## Finding the thickness of a film with (11-20) faces that gives Al2SbAs (R3m) a target electron affinity

The electron affinity of Al2SbAs (R3m) depends on the thickness of a film with (11-20) faces, and the task is to find the setting at which it equals 4.55 eV within 0.02 eV. All calculations use revTPSS in VASP. Structural relaxation had been carried out with LDA before the properties were calculated. It should be kept in mind that the runs are restricted to the settings 6.2, 10.4, 14.6 and 18.7 Å.

At 18.7 Å, the first run gives a value of 4.39 eV. The search began at one of the two extreme settings, and the value obtained there was too low. This leaves only the settings on a single side as options, and 10.4 Å was run next. It gave 4.56 eV. This is within the tolerance, and the search ends here after two runs.